## Adjusting the biaxial strain in the (0001) plane until ScCo4Si (P-6m2) has the wanted strain normal to the plane

The task is to find the biaxial strain in the (0001) plane at which ScCo4Si (P-6m2) has a strain normal to the plane of -1.355 %, within 0.200 %. I use PBE calculations in GPAW for it. The available runs cover -2.4, -1.2, +1.2 and +2.4 %, with nothing in between.

My first run is at +1.2 %. It gives -0.950 %.

At this point the result is too high, and a crystal that is stretched in a plane usually gets thinner across it. That points to +2.4 %, and the run there gives -1.847 %. Although -1.355 % falls between the results for the neighbouring settings +1.2 % and +2.4 %, neither of them comes within the tolerance, so the search ends without a match. Of the two, +1.2 % comes closest with -0.950 %, and interpolating linearly between them puts the target near +1.7 %.